Goal: a lattice parameter c of 27.4939 Å for SbAsTe2S (R3m), within 0.0500 Å, set by pressure. All runs are LDA calculations in GPAW 26.7.0. Permitted settings for the runs are 0, 1, 2, 3 and 4 GPa. Intermediate values are not available.

Starting at 0 GPa gives 28.0852 Å.

The current value is too high, and pressure usually shortens the lattice parameters. The search therefore moves to 2 GPa. The result there is 27.4950 Å. This is close enough to 27.4939 Å. The search is complete.